Suppose we need the mean nearest-neighbour distance of AgBP2S6 (single layer) to be 2.0345 Å, to within 0.0006 Å. At which biaxial strain in its plane does that happen? Calculations with MACE-MPA-0 in MACE 0.3.16 can tell us. Keep in mind that runs can only be done at the following settings: -1.5, -0.75, 0, +0.75 and +1.5 %.

Our first try is at +1.5 %, and it gives 2.0362 Å.

So far the value is too high. Since stretching a crystal usually moves its atoms apart, the next setting should lie on the side this points to, so we try +0.75 %. It gives 2.0332 Å.

At the end we have to accept that no setting fits. The target, 2.0345 Å, falls between the results for the neighbouring settings +0.75 % and +1.5 %, and neither is within the tolerance. Closest is +0.75 %, at 2.0332 Å. If we join the two results with a straight line, it crosses the target at about +1.08 %.